Calculations with PBEsol in VASP are used to find at which biaxial strain in the (001) plane the in-plane stress of Fe3Pt (Cu3Au type) equals -1.718 GPa, within 0.300 GPa. Calculations are available only at -2.4, -1.2, +1.2 and +2.4 %.

A first run at +1.2 % yields 1.257 GPa. So far the value is too high. It is known that more stretching needs more tensile stress, and this points to -1.2 % as the next setting. The calculation there gives -1.769 GPa. The result is within the tolerance, and with that the search is complete after two runs. An interpolation between runs places exactly -1.718 GPa at about -1.16 %.